## Finding a crystal with a given mean nearest-neighbour distance among crystals that contain lithium

We look for a crystal with a mean nearest-neighbour distance of 3.007 Å, within 0.050 Å, among 15 crystals that contain lithium. Each candidate is calculated separately with PBEsol, using VASP 6.6.1.

Each candidate's mean atomic mass, which is already available, is given in the table below.

| candidate | mean atomic mass (u) |
|---|---|
| Li2BrCl (Fd-3m) | 32.31 |
| Li2HfN2 (P-3m1) | 44.08 |
| CaLiPb2 (F-43m) | 115.35 |
| Li2BeSiO4 (Pc) | 14.37 |
| LiTiO2 (P4/mmm) | 21.70 |
| Li6H5F (C2/m) | 5.47 |
| Na3LiS4 (P-6m2) | 25.52 |
| Li4TeO5 (P-1) | 23.54 |
| LiOsO3 (R3c) | 49.03 |
| LiCuAgS2 (I-4m2) | 48.50 |
| Li2CO3 (C2/c) | 12.31 |
| LiLa3Au2O6 (C2/m) | 76.13 |
| Li2Ga2SnAs (P3m1) | 57.83 |
| NaLiC2 (Imm2) | 13.49 |
| LiInSn (P6_3/mmc) | 80.16 |

Earlier results for crystals that contain lithium show that those with a higher mean atomic mass mostly have a larger mean nearest-neighbour distance. This trend guides the choice of the next candidate.

The first calculation, for LiLa3Au2O6, yields a mean nearest-neighbour distance of 2.058 Å. The result lies below the target, so the next choice is CaLiPb2, with a higher mean atomic mass of 115.35 u. This gives 3.296 Å. As the result exceeds the target, we turn to a crystal with a lower mean atomic mass, namely LiInSn (80.16 u), which yields 2.993 Å. Its result matches the target of 3.007 Å within the tolerance, so the search stops after three runs with this crystal.